Screening crystals of two elements for a chosen refractive index

I searched 14 crystals of two elements for one with a refractive index of 2.164, allowing 0.060 either way. The refractive index of each candidate came from a separate PBE+D3 calculation in VASP.

From earlier calculations, the minimum direct gap of each candidate is already known:

```
candidate,minimum direct gap (eV)
SrF2 (fluorite),6.933
GaP (zinc blende),1.736
NaI (rock salt),3.737
NaBr (rock salt),4.191
MgF2 (fluorite),6.942
BP (zinc blende),3.415
CdF2 (fluorite),3.467
MgTe (wurtzite),2.536
CaF2 (fluorite),7.447
NaCl (rock salt),5.098
AlN (wurtzite),4.180
AlP (zinc blende),3.229
BaS (rock salt),2.301
AlN (rock salt),5.641
```

The choice is guided by earlier results for crystals of two elements: in those, a larger minimum direct gap mostly came with a lower refractive index. For the first run I took CdF2, and the result is 1.677. The result is below the target. I therefore moved to a crystal with a smaller minimum direct gap, namely BaS (2.301 eV), which gives 2.192. At 2.192, the result for BaS is within the tolerance, and the search stops after two runs.